### Finding the biaxial strain in the (001) plane that gives Ti3Al2Ni3 (Pm) a chosen density of states near the Fermi level

At which biaxial strain in the (001) plane does the density of states near the Fermi level of Ti3Al2Ni3 (Pm) come to 0.855 states/eV per atom, within 0.005 states/eV per atom? We answer this with r2SCAN+rVV10 calculations in the unnamed code. All structures had been relaxed with PBEsol before this step. The available settings are -1, 0, +1 and +2 %. No others can be used.

First run: at 0 %, the value is 0.821 states/eV per atom. This is too low. One run does not show which way to go. A second run at -1 % gives 0.800 states/eV per atom. From the last two runs, a straight line gives about +1.6 %. We take +2 %, the nearest setting. It returns 0.894 states/eV per atom. A straight line through the last two runs reaches the target at about +0.8 %. The nearest available setting is +1 %. It gives 0.856 states/eV per atom. The result is close enough to 0.855 states/eV per atom. No further run is needed.

Each run described above appears once in the next table. The rows follow the order of the calculations.

```
strain (%)  DOS within 0.2 eV of the Fermi level (states/eV per atom)
0                                                               0.821
-1                                                              0.800
2                                                               0.894
1                                                               0.856
```